We want a crystal with a longitudinal speed of sound of 2.88 km/s, to within 0.10 km/s, from a list of 10 crystals of the CsCl type. The calculations, with r2SCAN in VASP 6.6.1, go one candidate at a time.

Previous calculations have established the volume per atom of every candidate. These values are collected in the following table.

```
candidate  volume per atom (Å³)
ThAs                     24.331
TiCo                     13.340
LaHg                     29.679
MgAg                     17.962
CsBr                     40.459
TaNb                     18.023
CsCl                     35.543
LuAu                     21.633
RuGe                     13.690
RuSi                     12.403
```

In earlier results for crystals of the CsCl type, the volume per atom and the longitudinal speed of sound have mostly moved in opposite directions, so that a larger volume per atom meant a lower longitudinal speed of sound. The search follows this trend.

Starting with MgAg, we find a longitudinal speed of sound of 4.34 km/s. To bring the value down toward the target, we take ThAs, with a larger volume per atom of 24.331 Å³. Its result is 3.78 km/s. A linear estimate from the two latest results suggests a volume per atom of roughly 34.567 Å³. Among those not yet tried, CsCl is nearest, with 35.543 Å³. Its result is 2.92 km/s. The target of 2.88 km/s has now been reached closely enough, and this crystal ends the search after three runs.